This search goes through 13 crystals that contain aluminium to find a minimum direct gap of 4.251 eV, within 0.100 eV. One candidate is calculated at a time, using rVV10 in Quantum ESPRESSO. The structures were relaxed with a different method, PBEsol, before these calculations.

The known mean atomic masses of the candidates are listed below.

```json
[
  {"candidate": "Al2CS (R3m)", "mean atomic mass (u)": 24.5},
  {"candidate": "Sc6AlInN8 (P-42m)", "mean atomic mass (u)": 32.7},
  {"candidate": "Cs2NaAlCl6 (Fm-3m)", "mean atomic mass (u)": 52.8},
  {"candidate": "AlGaIn2S6 (P-6m2)", "mean atomic mass (u)": 51.9},
  {"candidate": "AlN (wurtzite)", "mean atomic mass (u)": 20.5},
  {"candidate": "YScAl2N4 (P-42m)", "mean atomic mass (u)": 30.5},
  {"candidate": "AlGa2Sb3 (P3m1)", "mean atomic mass (u)": 88.6},
  {"candidate": "Al2InP3 (I-4m2)", "mean atomic mass (u)": 43.6},
  {"candidate": "Al2S3 (R-3c)", "mean atomic mass (u)": 30.0},
  {"candidate": "AlCuAs2P2 (C2)", "mean atomic mass (u)": 50.4},
  {"candidate": "ScAl2BN4 (P-42m)", "mean atomic mass (u)": 20.7},
  {"candidate": "ScAl2InN4 (P-42m)", "mean atomic mass (u)": 33.7},
  {"candidate": "Y6AlInN8 (P-42m)", "mean atomic mass (u)": 49.2}
]
```

In crystals that contain aluminium, as earlier results show, the minimum direct gap mostly falls as the mean atomic mass rises: a higher mean atomic mass goes with a smaller minimum direct gap. This guides the search.

1. The first calculation, for Y6AlInN8, gives 0.647 eV.
2. The result is below the target. A crystal with a lower mean atomic mass is next, AlN at 20.5 u, and it gives 4.215 eV.

That settles it: this is the crystal that was looked for.